Selecting from films with (001) faces that contain oxygen a crystal with a wanted electron affinity

Problem: 11 films with (001) faces that contain oxygen are candidates for an electron affinity of 5.834 eV, within 0.100 eV. We calculate them one by one with PBEsol in VASP. Structures: relaxed with PBE before the calculations reported here. Below, band gap for each candidate, taken from earlier calculations.

```
candidate     crystal structure                   film  band gap (eV)
HfO2(001)                P2_1/c                 10.5 Å           4.18
HfSnO4(001)              P2_1/c                  8.1 Å           2.15
GaBiO3(001)                C2/m                 20.7 Å           1.78
In2WO6(001)            P4_2/mnm                 19.3 Å           1.24
Y2HfO5(001)                Cmcm                 16.3 Å           3.17
GeSnO4(001)              P2_1/c                 10.3 Å           1.03
HfGeO4(001)              I4_1/a                 10.6 Å           3.40
LaAsO3(001)              P2_1/m                 12.1 Å           2.64
Ti3S2O4(001)                  –  7 Å, S at the surface           1.05
TiO2(001)              I4_1/amd                  9.7 Å           1.42
HfTiO4(001)                P2/c                 10.2 Å           2.76
```

Earlier results for films with (001) faces that contain oxygen show that a larger band gap mostly goes with a smaller electron affinity. This guides the choice.

Calculating HfO2(001) first yields an electron affinity of 3.043 eV.

To bring the value up, we choose a smaller band gap. HfSnO4(001) has 2.15 eV and gives 4.435 eV.

This is too low, so a crystal with a smaller band gap comes next: Ti3S2O4(001), with a band gap of 1.05 eV. It gives 5.851 eV.

This is the crystal sought, found after three runs.